# Searching among crystals of space group P3m1 that contain nitrogen for a given minimum direct gap

In this exercise, the minimum direct gap of 15 crystals of space group P3m1 that contain nitrogen is calculated candidate by candidate with LAK in VASP, until one is found at 1.948 eV within 0.100 eV. The formation energy of each candidate is known from earlier calculations and is listed in the following table.

| candidate | formation energy (eV/atom) |
|---|---|
| AlBAsN | −0.630 |
| InAlN2 | −0.751 |
| ScGaN2 | −1.202 |
| ZnSiN2 | −0.610 |
| AlBPN | −0.858 |
| In3BN4 | 0.056 |
| ScAlInN3 | −1.013 |
| ScInBN3 | −0.007 |
| MgSnN2 | −0.411 |
| AlGaInN3 | −0.710 |
| ScAl2N3 | −1.545 |
| Y3Al2BN6 | −1.041 |
| ScBN2 | −0.753 |
| Al2GaN3 | −1.279 |
| YScAlN3 | −1.595 |

For crystals of space group P3m1 that contain nitrogen, earlier results indicate that the minimum direct gap is mostly smaller where the formation energy is higher. The choice of candidate is guided accordingly.

1. The first candidate is Al2GaN3. Its minimum direct gap comes out as 3.822 eV.
2. The value lies above the target, which points to a crystal with a higher formation energy. For MgSnN2, with −0.411 eV/atom, the result is 0.237 eV.
3. A straight line through the last two results puts the target at a formation energy of about −0.825 eV/atom. Of the remaining candidates, AlBPN comes nearest (−0.858 eV/atom), and it gives 2.016 eV.

The result matches the target of 1.948 eV within the tolerance, so this is the crystal we were looking for.